At which strain along [110] under uniaxial stress does ZrO2 (P4_2/nmc) reach a minimum optical phonon frequency of 105.11 cm⁻¹, within 2.00 cm⁻¹? We answer that by running PBEsol calculations in VASP 6.6.1. Keep in mind that the choices are 0, +1, +2 and +3 %. We can't do a run at any other setting.

First try: +2 %, which gives 93.07 cm⁻¹.

The value is below the target, but one run doesn't tell us which way to move. At +3 % we get 77.23 cm⁻¹.

From a straight line through the last two runs, the target should be around +1.2 %. We run at +1 %, the nearest available setting, and get 106.34 cm⁻¹.

This result meets the target within the tolerance, and with three runs made, we're finished.

For reference, this is the full list of runs, kept in the order we ran them.

| strain (%) | min. optical phonon at Γ (cm⁻¹) |
|---|---|
| 2 | 93.07 |
| 3 | 77.23 |
| 1 | 106.34 |